The aim was to find which of 10 point defects in crystals that contain gallium had a defect formation energy of 4.93 eV, within 0.40 eV. The defect formation energy was calculated for one candidate at a time with LDA in Quantum ESPRESSO.

Each candidate's outward shift of the neighbours, as obtained in earlier calculations, is given in the following table.

| candidate | crystal structure | defect | mean outward shift of neighbours (Å) |
|---|---|---|---|
| Al2Ga2PN3 | Pmm2 | Al-on-Ga antisite (next to 4 N), cell of 32 atoms | -0.05 |
| Ga4P3N | Amm2 | N vacancy, cell of 31 atoms | 0.17 |
| GaN | zinc blende | N vacancy, cell of 31 atoms | -0.06 |
| GaIn3N4 | P6_3mc | In-on-Ga antisite, cell of 32 atoms | 0.15 |
| MgGa2O4 | spinel | Ga-on-Mg antisite, cell of 28 atoms | -0.04 |
| AlGaIn2O6 | P-6m2 | Ga-on-In antisite, cell of 30 atoms | -0.13 |
| Al2GaInN4 | P-42m | Ga-on-In antisite, cell of 32 atoms | -0.14 |
| MgGaInO4 | R3m | Ga vacancy, cell of 27 atoms | 0.14 |
| Ga2AsP | P-4m2 | P vacancy, cell of 31 atoms | -0.23 |
| GaAl3N4 | P3m1 | Al vacancy (site 3 of 3), cell of 31 atoms | 0.22 |

Earlier data on point defects in crystals that contain gallium linked a larger outward shift of the neighbours with a higher defect formation energy in most cases. This relation, limited to point defects in crystals that contain gallium, directed the search.

For the Al vacancy in GaAl3N4, the first candidate, the result was 9.76 eV. The result lay above the target. The next candidate, the Ga-on-Mg antisite in MgGa2O4, had a smaller outward shift of the neighbours (-0.04 Å) and gave 3.74 eV. The result lay below the target. The next candidate, the Ga vacancy in MgGaInO4, had a larger outward shift of the neighbours (0.14 Å) and gave 9.72 eV. The search, aimed at 4.93 eV, stopped with no candidate left to try in the indicated range. The data collected and the rule guiding the search put the outward shift of the neighbours of the wanted crystal between -0.04 Å and 0.14 Å. The closest value obtained was 3.74 eV, for the Ga-on-Mg antisite in MgGa2O4.